In this example we wanted to know at which pressure the lattice parameter a of Co (fcc) reached 3.38 Å, within 0.01 Å. We answered this with PBEsol calculations in VASP. We restricted ourselves to 0, 5, 10 and 20 GPa, because no calculations could be carried out at any other setting.

As a starting point we chose 0 GPa. The result was 3.46 Å. We were too high at this stage. Since pressure usually shortens the lattice parameters, we moved to 5 GPa, on the side that should correct this. That run gave 3.44 Å. We drew a straight line through the last two results. It crossed the target at about 20.0 GPa, so we ran the nearest available setting, 20 GPa, and got 3.38 Å. That was close enough, and the search ended here.